At which biaxial strain in the (001) plane does In4Sb2AsP (Cm) reach a mean nearest-neighbour distance of 2.6926 Å, within 0.0010 Å? This is determined by calculations with MACE-MPA-0 in MACE. Calculations are available only at 0, +1, +2 and +3 %.

The first run, at 0 %, gives 2.6758 Å. +1 % is chosen next. The value so far is too low, and stretching a crystal usually moves its atoms apart. The run with +1 % gives 2.6842 Å. From the last two points, a straight line predicts the target at about +2.0 %. Running at +2 %, the nearest available value, gives 2.6930 Å. This is within the tolerance, and the search ends.